BaZr2PbO6 (I4mm): reaching a target in-plane stress by varying the biaxial strain in the (001) plane

For BaZr2PbO6 (I4mm), the task is to find the biaxial strain in the (001) plane at which the in-plane stress comes to 2.02 GPa, give or take 0.40 GPa. The runs were done with PET-OMAD-S in UPET. Keep in mind that we can only run the calculations at -1.6, -0.8, +0.8 and +1.6 %, so the answer has to be one of those settings.

At -1.6 %, the starting point, the result is -4.17 GPa.

The current result is too low, and more stretching needs more tensile stress. Putting those two together, the next setting to try was +0.8 %. It gave 2.11 GPa.

This is close enough to the target of 2.02 GPa, and the search ends after two runs.